The question addressed here is what pressure gives HfCo2 (cubic Laves) a change in volume per atom of -1.4 %, to within 0.2 %. Each step is a calculation with PET-OMAD-S, carried out in UPET. The available settings are limited to 3, 6, 9 and 12 GPa.

The first run, at 12 GPa, gives -5.2 %. An undershoot at the very first run, which used the outermost setting, leaves a single direction open. Moving one step in that direction, to 9 GPa, gives -4.0 %. A straight line through the last two runs reaches the target at about 2.5 GPa. The nearest available setting is 3 GPa, which gives -1.4 %. The result falls within the tolerance, which completes the search.